### Biaxial strain in its plane and the minimum direct gap of Bi2S3 (single layer)

The aim is to find the biaxial strain in its plane at which the minimum direct gap of Bi2S3 (single layer) reaches 2.12 eV, within 0.02 eV. Calculations with HSE06 in VASP are used to answer this. For the relaxation of the structures, which was done first, r2SCAN was used. Because the runs were restricted to -2, -1, 0, +1 and +2 %, intermediate settings are not considered here.

The first run, at 0 %, gives 2.29 eV. This is above the target, and a single run does not show in which direction to move, so a second run is made at -1 %. It gives 2.36 eV. The last two runs, joined by a straight line, point to roughly +2.4 %. Since +2 % is the nearest setting available, it is calculated next and gives 2.11 eV. The result is close enough to the target value of 2.12 eV, so the search ends after three runs.